### Tuning the band gap of MgZn4O5 (I-4m2) by varying the pressure

Here it is shown how the pressure can be found at which the band gap of MgZn4O5 (I-4m2) equals 1.635 eV to within 0.005 eV. Each run is a calculation with r2SCAN in VASP 6.6.1. Runs are restricted to a fixed set of settings, namely 0, 2.5, 5 and 7.5 GPa.

A value of 1.544 eV is found in the first run, which is made at 0 GPa.

The first run was made at an end of the range, and the value obtained was too low. Only the settings on one side therefore remain, so 5 GPa is tried next. It gives 1.606 eV.

A linear estimate from the last two runs puts the target at about 7.3 GPa. Since the nearest setting that can be used is 7.5 GPa, the next run is made there. It gives 1.636 eV.

The result is close enough to the target, 1.635 eV, and no further runs are needed. In total, three runs were made.